One at a time, 9 crystals of three elements are examined with DD-RSH-CAM in VASP to find a crystal whose minimum direct gap comes to 4.7 eV, within 0.1 eV. Before these calculations, the structures were relaxed with a different method, r2SCAN. As a guide, the following table gives the mean atomic mass of each crystal, already known.

| candidate | structure | mean atomic mass (u) |
|---|---|---|
| Mg3ZnS4 | P-43m | 33 |
| BaMg2As2 | P-3m1 | 67 |
| BaMoO4 | I4_1/a | 50 |
| MgZnSe2 | P-4m2 | 62 |
| Zn3BeS4 | P-43m | 42 |
| SrCa2P2 | P-3m1 | 46 |
| Mg3ZnSe4 | P-43m | 57 |
| Mg3ZnTe4 | P-43m | 81 |
| Sr2CaSe3 | P-3m1 | 75 |

For crystals of three elements, earlier work suggests a general tendency: where the mean atomic mass is higher, the minimum direct gap is mostly smaller. The search makes use of this. The search starts with Mg3ZnS4, which gives 5.0 eV. Since the value is too high, the next candidate should have a higher mean atomic mass. Zn3BeS4, with 42 u, gives 4.7 eV. This crystal is therefore the one sought, and the search ends here.